A worked search: matching a target electron affinity among films that contain tin

We want to find, among 10 films that contain tin, a crystal with an electron affinity of 3.20 eV, allowing 0.10 eV either way. The electron affinity is calculated for one candidate after another with r2SCAN+D3(BJ) in the unnamed code.

Here is the band gap for each candidate, as found in earlier calculations.

| candidate | crystal structure | film | band gap (eV) |
|---|---|---|---|
| SiSn(10-10) | wurtzite | 11.0 Å, H-capped | 1.010 |
| SnO2(001) | rutile | 9.7 Å | 1.252 |
| Ag2SnSeS2(100) | Cmc2_1 | 6.1 Å | 1.762 |
| Zn2GeSnAs4(100) | I-4 | 11.5 Å | 0.595 |
| Sr2HfSnO6(100) | I4/m | 8.5 Å | 3.111 |
| BeSnP2(110) | I-42d | 5.7 Å | 0.351 |
| Mg2SnS3(10-10) | P-3m1 | 9.8 Å | 1.267 |
| Li2SnF6(10-10) | P-31m | 17.5 Å | 6.398 |
| SiGeSnN4(010) | P2_1/m | 7.8 Å | 0.480 |
| Sr2SnO4(110) | Cmce | 10.4 Å | 2.740 |

Earlier results tell us something helpful about films that contain tin: those with a larger band gap mostly have a smaller electron affinity. We let this guide the search. To begin, we take SiSn(10-10), which gives 3.55 eV. To bring the value down toward the target, we try Ag2SnSeS2(100), with a larger band gap of 1.762 eV. The result is 4.17 eV. This is a reminder that a rule of thumb can fail: Ag2SnSeS2(100) took us further from the target. The band gap is not the only factor, so we keep searching. We are above the target, so we go to Sr2HfSnO6(100), whose band gap of 3.111 eV is larger. This gives 3.14 eV. This lies within the tolerance, so the search ends with this crystal.